Calculations with PBEsol in the unnamed plane-wave code are used to determine the biaxial strain in the (010) plane at which WSnO5 (Amm2) has a mean nearest-neighbour distance of 1.9123 Å, to within 0.0020 Å. Calculations are available only at the following settings: -2, -1, 0, +1 and +2 %.

At 0 %, the initial run returns 1.8973 Å.

The current value is too low, and the physics offers a clear guide here: stretching a crystal usually moves its atoms apart. Following this, the search turns to +2 %, where the value is 1.9132 Å.

That result is close enough to the target, so no further runs are needed. In total the search took two runs.

An interpolation between the runs places the exact value of 1.9123 Å near +1.89 %.